A search over phosphorus-doped crystals for a chosen value of change in volume per atom

Our task is to find, among 14 phosphorus-doped crystals, a crystal whose change in volume per atom is −1.12 %, within 0.20 %. Each candidate is calculated in turn with r2SCAN, using the unnamed plane-wave code. Earlier calculations have already provided the distance to the site's neighbours for all candidates. They are collected in the following table.

```
candidate  crystal structure                     defect  mean distance to neighbours (Å)
MgV2O6                  Amm2  P-doped, cell of 36 atoms                           2.1455
ThGeTe                I4/mmm  P-doped, cell of 30 atoms                           3.4433
ZrB2                  P6/mmm  P-doped, cell of 24 atoms                           1.9574
Y2Ti2O7                Fd-3m  P-doped, cell of 44 atoms                           2.3971
Zr5Te4                  I4/m  P-doped, cell of 27 atoms                           2.7111
NaCrS2                  R-3m  P-doped, cell of 28 atoms                           2.3577
Zn6Se5S                 P3m1  P-doped, cell of 48 atoms                           2.3245
BeO                 P4_2/mnm  P-doped, cell of 32 atoms                           2.0013
GeSn                    Imm2  P-doped, cell of 30 atoms                           2.5635
RuWO4                P-42_1m  P-doped, cell of 24 atoms                           2.1261
NbSi5C6                 P3m1  P-doped, cell of 48 atoms                           2.1550
LiNbO3                   R3c  P-doped, cell of 40 atoms                           2.4354
CsFeS2                  Immm  P-doped, cell of 32 atoms                           2.1757
MoN                 P6_3/mmc  P-doped, cell of 32 atoms                           2.3096
```

We let earlier results for phosphorus-doped crystals guide the choice. In those, a larger distance to the site's neighbours mostly came with a smaller change in volume per atom.

The search opens with P-doped ThGeTe. Its change in volume per atom is −1.47 %. Too low, then, and so the next candidate should have a smaller distance to the site's neighbours. We take P-doped Zr5Te4 (2.7111 Å) and find −0.99 %. This value is within the tolerance, so this crystal is the one we wanted.